**A target band gap among crystals that contain indium**

Aim: among 10 crystals that contain indium, find one with a band gap of 0.5 eV, within 0.1 eV. Candidates are calculated one by one with WC in FLEUR MaX-R8.1. Before these calculations, each structure was relaxed using r2SCAN. The mean atomic mass of each candidate is already known and is listed below.

| candidate | structure | mean atomic mass (u) |
|---|---|---|
| In2S3 | Cc | 65.16 |
| AlInS3 | R3c | 47.60 |
| GaIn3P4 | Cm | 67.26 |
| InBN2 | P-4m2 | 38.41 |
| LiInAg2 | Heusler | 84.38 |
| GaInAs2 | P3m1 | 83.60 |
| ScGaIn2O6 | P-6m2 | 44.03 |
| Y3AlInN5 | Imm2 | 47.86 |
| Ti2InW | P4/mmm | 98.60 |
| AlIn5N6 | P31m | 57.09 |

Earlier results for crystals that contain indium show that those with a higher mean atomic mass mostly have a smaller band gap. This guides the choice here, though the rule is drawn from crystals that contain indium only.

For In2S3, the first candidate, the band gap is 1.5 eV. Too high. The next candidate should have a higher mean atomic mass, so Ti2InW (98.60 u) is tried. It gives 0.0 eV. On a linear estimate the target needs a mean atomic mass of about 87.45 u. Among the remaining candidates, LiInAg2 is closest at 84.38 u. Its result is 0.0 eV. Since the value is too low, GaIn3P4 is chosen for its lower mean atomic mass of 67.26 u. Its result is 0.5 eV. This is the crystal that was looked for, so the search ends here.